The target is a mean nearest-neighbour distance of 1.832 Å for SnSiO4 (Cmmm), within 0.001 Å, and the setting to be found is the shear strain between [001] and [010]. All runs use PBEsol in the unnamed code. The available settings are limited to 0, +2.25, +4.5 and +6.75 %, and no runs are possible between or beyond them.

We start at 0 %, which gives 1.838 Å. The starting setting sat at the edge of what is available, and the value it produced is too high. That leaves only settings on one side. Running +2.25 % next gives 1.832 Å. The value falls within the tolerance of the target, which completes the search in two runs.